At which strain along [0001] under uniaxial stress does the volume per atom of Ga2In3AsP4 (R3m) come to 24.65 Å³, within 0.02 Å³? We answered this with SevenNet-0 calculations in SevenNet 0.13.0. Only -1.5, -0.75, 0, +0.75 and +1.5 % are available as settings for the runs.

Starting at 0 %, we obtain 24.73 Å³. It is known that stretching a crystal usually gives it more volume. The result so far was too high, so the next setting was -0.75 %. This gave 24.65 Å³. The target was 24.65 Å³, and this result is within the tolerance. The search ended after two runs.